Si6GeSn (P-42m): reaching a target volume per atom by varying the pressure

The volume per atom of Si6GeSn (P-42m) depends on the pressure. We look for the pressure that gives 21.1 Å³, within 0.1 Å³. For this we run SevenNet-0 calculations in SevenNet 0.13.0. Only a fixed set of settings is available. These are 0, 1.5, 3 and 6 GPa.

We start at 0 GPa. The result is 22.1 Å³.
The last result was too high. The next step follows from the fact that pressure lowers the volume per atom. We therefore try 3 GPa. The run gives 21.3 Å³.
The direction was right, but the step was too small. The next run is at 6 GPa. The result is 20.7 Å³.
Here the target of 21.1 Å³ lies between two neighbouring settings, 3 GPa and 6 GPa. Neither of their results is within the tolerance. Of the two, 3 GPa comes closest, at 21.3 Å³. Interpolating linearly, the target would be met at about 4.0 GPa.